The question is at which pressure the lattice parameter c of AlBSbN (P3m1) reaches 19.33 Å, within 0.03 Å. I answer it with r2SCAN+rVV10 calculations in VASP. I can run the calculation at 0, 2, 4 and 6 GPa and at no other setting.

The first run, at 6 GPa, gives 19.00 Å.
Status: the value is too low. From physics, pressure usually shortens the lattice parameters. I therefore ran 4 GPa next, which returned 19.14 Å.
The straight line through the last two results meets the target at about 1.3 GPa. At 2 GPa, the closest setting, the result is 19.33 Å.
The result is within tolerance of the target, so no further runs are needed. Total: three runs.